The search concerns ZrHf2TiO8 (P-4m2): which biaxial strain in the (001) plane gives a volume per atom of 13.16 Å³, within 0.01 Å³? It is carried out with LDA in VASP 6.6.1. Runs are restricted to the settings 0, +0.8, +1.6 and +2.4 %.

The first run is made at 0 %. Result: 13.01 Å³.

So far the result is too low. It is known that stretching a crystal usually gives it more volume. The next setting was therefore +0.8 %, which gave 13.08 Å³.

The last two runs, joined by a straight line, point to about +1.71 %. At +1.6 %, the nearest available, 13.16 Å³ is obtained.

This is within the tolerance of the target, and the search ends.

The table below lists the runs described above, in the sequence in which they were performed.

```
strain (%)  volume per atom (Å³)
0                          13.01
0.8                        13.08
1.6                        13.16
```